## Finding a target effective electron mass among crystals of two elements

Our goal is an effective electron mass of 0.436 mₑ, within 0.010 mₑ, among 10 crystals of two elements. We compute the effective electron mass of one candidate after another with SCAN in GPAW 26.7.0. From earlier calculations, each candidate has the following band gap:

```
candidate    structure  band gap (eV)
Rb3Sb            Fm-3m           1.00
CdTe       zinc blende           1.01
Na3P          P6_3/mmc           0.98
GeO2          P4_12_12           3.97
TlF          rock salt           2.25
PbS          rock salt           0.59
RbN3            P4/mmm           4.26
Si3Ge             P3m1           0.61
AlAs       zinc blende           1.75
BaTe         rock salt           1.94
```

For crystals of two elements, earlier results link a larger band gap to a larger effective electron mass in most cases. We let this steer the search. We begin the search with Rb3Sb and obtain 0.150 mₑ. The result falls short, so we pick GeO2, whose band gap is larger at 3.97 eV. We obtain 0.436 mₑ. This is the crystal we are looking for, so the search stops here.